Here the share of S replaced by Br is varied until the calculated lattice parameter a of CdHgS2 (P3m1) lies within 0.007 Å of 4.162 Å. All runs use PBEsol in Quantum ESPRESSO. Runs are possible only at the following settings: 0, 5.56, 12.5 and 25 %.

The first run, at 5.56 %, gives 4.183 Å.

Because the result is too high and one run cannot tell which way to go, 0 % is tried as a second setting, giving 4.149 Å.

The settings 0 % and 5.56 % are neighbours among those available, and the target of 4.162 Å lies between their results, yet neither result falls within the tolerance. The closest is 0 %, with 4.149 Å. A straight line between the two results reaches the target at about 2.1 %.